For Hf2Se3S (P3m1), which biaxial strain in the (0001) plane gives a mean nearest-neighbour distance of 2.644 Å, within 0.002 Å? We answer this with calculations in CP2K, using rev-vdW-DF2. Only the settings -2, -1, 0, +1 and +2 % are available for calculation.

The first run, at −1 %, gives 2.628 Å. As things stand the result is too low. We know that stretching a crystal usually moves its atoms apart, and this points towards 0 %. That setting gives 2.636 Å. From the last two runs, a linear estimate places the target near +1.0 %. The run at +1 %, the nearest available, yields 2.644 Å. This is within the tolerance of the target, and the search is complete.